The target is a density of states near the Fermi level of 0.346 states/eV per atom ± 0.010 states/eV per atom for CoSi2 (fluorite). The share of Si replaced by Cd is varied and each setting is evaluated with r2SCAN in the unnamed plane-wave code. Calculations are available only at the following settings: 0, 6.25, 12.5 and 25 %.

At 12.5 %, the initial calculation yields 0.435 states/eV per atom. The result is above the target. A single run does not indicate the direction, so 25 % is tested next, giving 0.567 states/eV per atom. A linear fit to the two most recent results places the target near 4.1 %. At 6.25 %, the nearest setting available, the result is 0.409 states/eV per atom. The change was in the right direction but insufficient. Continuing to 0 % gives 0.346 states/eV per atom. As this is within tolerance of the target value, no further runs are needed.